At which biaxial strain in the (001) plane does the minimum direct gap of PtS (P4_2/mmc) come to 0.82 eV, within 0.01 eV? I settle this with mBJ calculations in VASP 6.6.1. The crystal structures were relaxed beforehand with PBEsol. My calculations are restricted to the settings -3, -2, -1 and 0 %, so I cannot evaluate any value in between.

At 0 %, the first calculation yields 0.89 eV. Because the starting setting was already at the edge of the range and its result was too high, the search can only move in one direction. I take −1 % and obtain 0.86 eV.

I estimate the target at about −2.3 % with a straight line through the previous two runs. Running at −2 %, the nearest setting, I obtain 0.81 eV. The result lies within the tolerance. I end the search after three runs.